The volume per atom of LiF (rock salt) depends on the share of Li replaced by Ag, and the task is to find the setting at which it equals 10.1 Å³ within 0.7 Å³. All calculations use optB88-vdW in CP2K 2026.2. The calculations are possible at the settings 0, 25, 50 and 100 % and at no others.

As a starting point, a run at 0 % yields 8.3 Å³.

With the first run at an extreme setting and its value too low, all remaining choices lay on one side. Of these, 25 % was taken next. Its result was 11.7 Å³. The target of 10.1 Å³ lies between the results for 0 % and 25 %, which are neighbouring settings, yet neither result falls within the tolerance. The closest is 25 %, with 11.7 Å³. A straight line between the two results reaches the target at about 13 %.